Among 11 crystals that contain gallium, a crystal with an elastic constant C33 of 117 GPa within 9 GPa is sought. The elastic constant C33 is calculated for one candidate at a time, with r2SCAN in the unnamed plane-wave code. Values of mean nearest-neighbour distance from earlier calculations are available for all candidates. They are given below.

| candidate | mean nearest-neighbour distance (Å) |
|---|---|
| AlGaIn4N6 (P3m1) | 2.0423 |
| MgGaInS4 (R3m) | 2.4369 |
| AlGaInP3 (P6_3mc) | 2.3962 |
| GaAgTe2 (I-42d) | 2.6789 |
| AlGa3Sb4 (P-4m2) | 2.6590 |
| ZnGa2SiAs4 (I-42m) | 2.3994 |
| GaIn5As6 (P31m) | 2.5644 |
| GaPO4 (I-4) | 1.5823 |
| GaInCdTe4 (I-4) | 2.6971 |
| Al3GaO6 (R3) | 1.8670 |
| GaIn2P3 (P3m1) | 2.4558 |

For crystals that contain gallium, earlier results indicate that the elastic constant C33 is mostly lower where the mean nearest-neighbour distance is larger. Candidates are chosen accordingly. The search starts with GaInCdTe4, which gives 42 GPa. With the result too low, MgGaInS4 is calculated next, as its mean nearest-neighbour distance of 2.4369 Å is smaller. The value obtained is 88 GPa. From a straight line through the two most recent points, a mean nearest-neighbour distance of about 2.2729 Å is expected to meet the target. Among those left, AlGaInP3 (2.3962 Å) is nearest, and its result is 176 GPa. A larger mean nearest-neighbour distance is sought because the last value is too high. The candidate ZnGa2SiAs4 (2.3994 Å) is taken and gives 118 GPa. This is the crystal that was looked for. The search is concluded after four runs.